This search uses r2SCAN in VASP 6.6.1 to find the pressure at which Sr2TaBiO6 (Pmm2) reaches a band gap of 2.040 eV within 0.010 eV. The calculations can only be run at the following settings: 0, 2, 4 and 6 GPa.

We begin at 6 GPa and obtain 1.850 eV.

We started at the edge of the range of settings. That result was too low, which left only the settings on one side as candidates. Of these, 2 GPa came next, with a result of 2.037 eV.

The value is within the tolerance, which completes the search after two runs.